# Tuning GaP (zinc blende) to a set minimum direct gap through the pressure

Search for GaP (zinc blende): at what pressure is the minimum direct gap equal to 2.112 eV, within 0.030 eV? Each run is an LDA calculation in GPAW 26.7.0. Runs are available only at 0, 2, 4 and 8 GPa.

The search starts at 0 GPa. The result is 1.757 eV.

Since the first value was too low and came from an end setting, the search can only move one way. It moves to 4 GPa, which gives 2.096 eV. 2.096 eV at 4 GPa is close enough to 2.112 eV. The search ends after two runs.